Target for this series: a band gap of 2.04 eV for SiGe4SnN8 (C2/m), within 0.05 eV, by adjusting the biaxial strain in the (010) plane. Calculations are done with HSE06@PBE in GPAW. The structures used here are those obtained from a relaxation with PBE. Only the settings -1.2, 0, +1.2 and +2.4 % were available for the calculations.

At -1.2 %, the result was 2.67 eV.

Because the first run was made at the extreme setting and its result was too high, the search can proceed in one direction only. The run at +1.2 % followed and gave 2.07 eV. The result agrees with the target of 2.04 eV within the tolerance, so no further runs are needed. The search took two runs.